The task: find one of 16 crystals that contain iron whose density is 7.6 g/cm³, within 0.2 g/cm³. We calculate candidates one by one with optB88-vdW in VASP.

The mean atomic mass of every candidate is already known. The table lists it.

| candidate | mean atomic mass (u) |
|---|---|
| FeCo (Amm2) | 57 |
| MnFeNi (P3m1) | 56 |
| FeNi3 (Cu3Au type) | 58 |
| FeRh (CsCl type) | 79 |
| MnFe2Pt (P-6m2) | 90 |
| AlFeCo2 (Heusler) | 50 |
| KFeF3 (P4/mmm) | 30 |
| Fe2CoNi (P4/mmm) | 57 |
| MnInFeCo (F-43m) | 71 |
| FeCo (CsCl type) | 57 |
| FeIr3 (Cu3Au type) | 158 |
| MnFeCoGe (F-43m) | 61 |
| VFe (CsCl type) | 53 |
| TiFe (CsCl type) | 52 |
| FeCo (R-3m) | 57 |
| FeCu3 (Cu3Au type) | 62 |

Among crystals that contain iron, a higher mean atomic mass mostly goes with a higher density, as earlier results show. This guides our next pick. We start with FeNi3. The result is 8.7 g/cm³. This is too high. So we pick a crystal with a lower mean atomic mass: TiFe, with 52 u. It gives 6.8 g/cm³. Too low. FeCo (Amm2) has a higher mean atomic mass, 57 u. Its result is 8.4 g/cm³. Above the target. Next comes VFe, with a lower mean atomic mass of 53 u. It gives 7.5 g/cm³. This crystal meets the target. No further calculation is needed.